## Finding the biaxial strain in the (10-10) plane that gives SiC (P3m1) a chosen volume per atom

The question is which biaxial strain in the (10-10) plane brings the volume per atom of SiC (P3m1) to 10.123 Å³, within 0.040 Å³. Runs with EDIP in LAMMPS are used to find it. Runs could be carried out at -3, -1.5, 0, +1.5 and +3 % and at no other setting.

At 0 %, the result is 10.377 Å³. It is known that stretching a crystal usually gives it more volume. With the current value too high, this fixes the side on which the next setting lies. The run at -3 % gave 9.922 Å³. A linear estimate from the last two results points to about -1.7 %. The run at -1.5 %, the closest available setting, gives 10.150 Å³. The target was 10.123 Å³, and this result lies within the tolerance. The search therefore ends.